For WMoTe2S2 (P-6m2), we seek the biaxial strain in the (0001) plane giving a mean nearest-neighbour distance of 2.5844 Å, with a tolerance of 0.0020 Å, from PBE+D3(BJ) calculations carried out in VASP 6.6.1. Calculations are available only at 0, +1.5, +3 and +4.5 %.

A first run at 0 % returns 2.5710 Å. The value so far is too low. Since stretching a crystal usually moves its atoms apart, the next run used +3 %, which gave 2.5897 Å. A straight line through the two most recent points meets the target near +2.1 %. The run at +1.5 %, the nearest possible setting, yields 2.5803 Å. The target of 2.5844 Å lies between the results for +1.5 % and +3 %, which are neighbouring settings, but neither is within the tolerance. The closer one is +1.5 %, with 2.5803 Å. Linear interpolation between the two reaches the target at about +2.2 %.